### Selection of a crystal from crystals of space group P2/m by its Fermi velocity

We screen 12 crystals of space group P2/m for a Fermi velocity of 3.346 ×10⁵ m/s, allowing 0.300 ×10⁵ m/s, with sequential LDA calculations in SIESTA 5.4.2.

The following table collects the mean nearest-neighbour distance of each candidate as obtained in earlier calculations.

```
candidate  mean nearest-neighbour distance (Å)
Al2CuAu                                  2.599
CoNi2Cu                                  2.409
FeCo2Ni                                  2.430
Ti3W                                     2.658
Al2CuPt                                  2.586
NiIrRu2                                  2.604
WMo3                                     2.703
Nb3W                                     2.759
FeNiPt2                                  2.597
FeCo2Pt                                  2.530
Al2CuAg                                  2.645
Fe2NiPt                                  2.531
```

For crystals of space group P2/m, a larger mean nearest-neighbour distance mostly goes with a higher Fermi velocity in earlier results. We use this trend to choose the next candidate.

1. Our first calculation, for NiIrRu2, gives 3.964 ×10⁵ m/s.
2. The result lies above the target, which points to FeNiPt2 with its smaller mean nearest-neighbour distance of 2.597 Å. It yields 3.387 ×10⁵ m/s.

This crystal is therefore the one we look for, and the search ends.